This run series determines the thickness of a film with (110) faces at which the minimum direct gap of ZnO (zinc blende) reaches 1.082 eV, within 0.010 eV. Each run is an LDA calculation in CP2K. Only the settings 6.4, 8, 9.7 and 11.3 Å are available for runs.

A first calculation is made at 6.4 Å. It returns 1.373 eV. The first run used the setting at one end of the range, and its value is too high. Only settings on one side of it remain. The next run uses 9.7 Å. It gives 1.160 eV. The last step went in the right direction but not far enough. The next run goes further, to 11.3 Å. It gives 1.089 eV. This value lies within the tolerance. The search is complete after three runs.